Which of 10 films with (100) faces has an ionisation energy of 5.65 eV, within 0.06 eV? I calculate the ionisation energy with LDA in CP2K, one candidate at a time. The calculations start from structures previously relaxed with PBE. I list below the band gap of each candidate, as known from earlier calculations.

| candidate | crystal structure | film | band gap (eV) |
|---|---|---|---|
| ZrSO(100) | P4/nmm | 19.9 Å | 1.059 |
| Ga2SeS2(100) | Imm2 | 3.7 Å | 2.308 |
| KLaTi2O6(100) | I-42m | 8.3 Å | 2.152 |
| Cd2SnTe3(100) | I4/mmm | 4.4 Å | 0.963 |
| Ga2In3As4P(100) | Imm2 | 4.2 Å | 1.150 |
| Ga5AsP4(100) | Imm2 | 3.9 Å | 1.772 |
| Al3Ga2As2P3(100) | Imm2 | 5.9 Å | 0.395 |
| Al2O3(100) | Pbcn | 3.5 Å | 2.913 |
| Si(100) | C2/m | 10.4 Å, H-capped | 1.156 |
| Al2In3Sb3As2(100) | Imm2 | 8.9 Å | 0.640 |

For films with (100) faces, a larger band gap has mostly gone with a higher ionisation energy in earlier results, and this guided my choice.

My first calculation is for Al3Ga2As2P3(100) and gives 5.54 eV.

To bring the value up, I pick Al2In3Sb3As2(100), with a larger band gap (0.640 eV), and get 4.80 eV.

The result for Al2In3Sb3As2(100) moved away from the target, against the rule of thumb, so the band gap is not all that counts. I continue the search. Since the value is below the target, I choose Ga5AsP4(100), whose band gap is larger at 1.772 eV. Its result is 5.66 eV.

So this crystal is the one I was looking for, found after three runs.